### Screening crystals that contain zinc for a target effective hole mass

In this example we search 13 crystals that contain zinc for one with an effective hole mass of 0.314 mₑ, within 0.020 mₑ. Each candidate's effective hole mass is calculated in turn with PBE in GPAW. Before we begin, it helps to look at the minimum direct gap of each candidate, known from earlier calculations.

| candidate | structure | minimum direct gap (eV) |
|---|---|---|
| ZnPbS2 | P3m1 | 1.7 |
| Na4Zn4AsP3 | P-43m | 0.3 |
| ZnCd3Te4 | P3m1 | 0.6 |
| Mg3Zn5Se7S | Pm | 1.6 |
| Zn6Hg2SeS7 | P3m1 | 0.8 |
| ZnGeP2 | I-42d | 1.2 |
| Zn4Te3Se | P3m1 | 0.6 |
| Zn5HgSe3S3 | P3m1 | 0.8 |
| CaZn3O4 | Pm | 1.3 |
| Zn5CdSe2S4 | P3m1 | 1.3 |
| Zn3Be3Se2S4 | Cm | 2.8 |
| MgZn2CdSe4 | P3m1 | 0.9 |
| CaZn2O3 | P3m1 | 1.1 |

In earlier results for crystals that contain zinc, the minimum direct gap and the effective hole mass mostly rise together, with a larger minimum direct gap going with a larger effective hole mass. This tells us which candidate to pick.

Our first calculation is for Zn3Be3Se2S4, and it gives 0.426 mₑ.

The result is above the target, so the next candidate should have a smaller minimum direct gap. We choose ZnPbS2, with 1.7 eV, and get 0.618 mₑ.

The result for ZnPbS2 has moved away from the target, against the rule of thumb, so minimum direct gap is not all that counts. We carry on with the search. Since the value is too high, we look for a smaller minimum direct gap. MgZn2CdSe4 has 0.9 eV, and its result is 0.324 mₑ.

This is close enough, so this crystal is our answer after three runs.